Among 12 crystals that contain niobium, which has a formation energy of -0.46 eV/atom? We accept a deviation of 0.09 eV/atom. The formation energy comes from MACE-MPA-0 calculations in MACE, one candidate at a time.

We already know the mean nearest-neighbour distances from earlier calculations. They are:

| candidate | structure | mean nearest-neighbour distance (Å) |
|---|---|---|
| Nb5CN4 | R-3m | 2.2134 |
| HfTi2Nb3N6 | C2/m | 2.1280 |
| TiNbO4 | P-4m2 | 1.9700 |
| TiNb4N5 | I4/mmm | 2.1534 |
| TaNbGa2Fe4 | R-3m | 2.5772 |
| NbN | wurtzite | 1.9691 |
| ZrNbWC3 | P3m1 | 2.2328 |
| Ti3Nb2N5 | I4/mmm | 2.1128 |
| NbGeC2 | P3m1 | 2.0177 |
| HfNbSi2O8 | P-4m2 | 1.8709 |
| NbGaPb2O6 | P4/mmm | 2.1481 |
| TiNbNO3 | P2_1 | 1.9824 |

Earlier results for crystals that contain niobium link the two properties: a larger mean nearest-neighbour distance usually means a higher formation energy. We use this to choose. TaNbGa2Fe4 is tried first. Its formation energy is -0.25 eV/atom. The result exceeds the target, so a smaller mean nearest-neighbour distance is needed. Nb5CN4 has 2.2134 Å and gives -0.85 eV/atom. Since the value is too low, the next candidate has a larger mean nearest-neighbour distance. That is ZrNbWC3, with 2.2328 Å. Its result is -0.46 eV/atom. So this crystal is the one. The search took three runs.